The task is to find the biaxial strain in the (0001) plane at which SiC (wurtzite) has a birefringence of 0.022, within 0.004, using PBEsol in Quantum ESPRESSO 7.5. Calculations are available only at the following settings: -1.5, 0, +1.5 and +3 %.

The run at +1.5 % comes first and gives 0.047. The value is too high. With only one run the direction is unknown, so a second run follows at +3 %, giving 0.021. With this value inside the tolerance, the search is complete after two runs.